The question is which of 12 crystals that contain germanium has a band gap of 3.5 eV, within 0.2 eV. I calculated the band gap one candidate at a time with HSE03 in VASP 6.6.1. The crystal structures come from a prior r2SCAN relaxation. I started from the mean atomic mass, which is known for all candidates:

```
candidate	mean atomic mass (u)
LaNbGe2O8 (I-4m2)	42.1
GeC5 (P3m1)	22.1
LaNbSiGeO8 (I-4m2)	38.4
SiGeSnN4 (P2_1/m)	39.4
MoSiGe (P3_212)	65.6
Si2GeO6 (C2)	25.0
SiGeO4 (C222_1)	27.5
ZnCu2GeSe4 (I-4)	72.6
GeSn (wurtzite)	95.7
Sr2MgGe2O7 (P-42_1m)	38.1
Ti2GeO6 (C222)	29.4
SiGe7 (P-4m2)	67.1
```

I chose the next candidate using a trend from earlier results: for crystals that contain germanium, a higher mean atomic mass mostly means a smaller band gap.

The first candidate is Ti2GeO6, and its band gap comes out as 5.1 eV.

With the value too high, the next candidate is LaNbGe2O8, with a higher mean atomic mass (42.1 u). It yields 3.6 eV.

This is the one, and the search ends here.